# Searching tungsten-doped crystals for a target change in volume per atom

This entry looks for a change in volume per atom of -0.45 %, to within 0.10 %, among 14 tungsten-doped crystals, calculating one candidate at a time with MACE-MPA-0 in MACE 0.3.16.

Distances to the site's neighbours for each candidate, from earlier calculations:

| candidate | crystal structure | defect | mean distance to neighbours (Å) |
|---|---|---|---|
| TaN | WC type | W-doped, −2.4% biaxial strain in the (0001) plane, cell of 36 atoms | 2.19 |
| TiCrC2 | R-3m | W-doped, cell of 28 atoms | 2.10 |
| ZnS | P6_3mc | W-doped, cell of 48 atoms | 2.33 |
| NbAs | I4_1md | W-doped, cell of 36 atoms | 2.59 |
| ZrTiTaN3 | P3m1 | W-doped, cell of 24 atoms | 2.23 |
| ScCd3 | P6_3/mmc | W-doped, cell of 24 atoms | 3.04 |
| VCoSb | half-Heusler | W-doped, cell of 24 atoms | 2.48 |
| Ti3Ga | P6_3/mmc | W-doped, cell of 24 atoms | 2.86 |
| Cu | fcc | W-doped, cell of 27 atoms | 2.60 |
| BiVO4 | I4_1/amd | W-doped, cell of 36 atoms | 1.81 |
| Nb3Al | Pm-3n | W-doped, cell of 32 atoms | 3.01 |
| Zr4Ta3VC4N4 | P3m1 | W-doped, cell of 32 atoms | 2.18 |
| TiSi2 | Fddd | W-doped, cell of 36 atoms | 2.67 |
| TaNbC2 | P-6m2 | W-doped, cell of 32 atoms | 2.12 |

For tungsten-doped crystals, past results show a larger distance to the site's neighbours usually together with a smaller change in volume per atom. Candidates are picked accordingly.

First candidate: W-doped BiVO4, with a change in volume per atom of 1.86 %. Above target, so the next pick is W-doped VCoSb, whose distance to the site's neighbours, 2.48 Å, is larger. Result: 0.59 %. A linear estimate from the last two results places the target near a distance to the site's neighbours of 3.03 Å. The closest remaining candidate is W-doped ScCd3 (3.04 Å), which gives -3.14 %. The two most recent results, joined by a straight line, point to a distance to the site's neighbours of roughly 2.64 Å. W-doped TiSi2, with 2.67 Å, is the nearest remaining candidate, and its calculation gave -0.36 %. This is the crystal we were looking for, so the search stops here.